Which biaxial strain in the (0001) plane gives the volume per atom we want for BaAlGe (P-6m2)

This search looks for the biaxial strain in the (0001) plane at which the volume per atom of BaAlGe (P-6m2) hits 29.6 Å³ to within 0.1 Å³, using PBE as implemented in VASP. The setup allows runs at 0, +0.75, +1.5 and +2.25 % and at nothing in between.

Our first setting is +0.75 %. It gives 29.0 Å³. The value so far is too low. Since stretching a crystal usually gives it more volume, the next setting to try is +1.5 %, which gives 29.3 Å³. A straight line through the last two runs reaches the target at about +2.25 %. The nearest setting we can use is +2.25 %, and it gives 29.6 Å³. This is within the tolerance, and the search is complete after three runs.